At which pressure does the density of TiTa2Nb2N5 (R3m) come to 11.17 g/cm³, within 0.02 g/cm³? This was determined from PET-OMAD-S calculations in UPET 0.3.1. Within this study, runs can be made at 0, 4, 8 and 12 GPa and at no other setting.

Our initial setting of 0 GPa gives 10.76 g/cm³. At this stage the result was too low. It is known that pressure raises the density, so 4 GPa was chosen next, giving 10.90 g/cm³. At 12 GPa, the setting closest to the linear estimate of 11.7 GPa, the result is 11.17 g/cm³. This lies within the tolerance, and the search for 11.17 g/cm³ ended after three runs.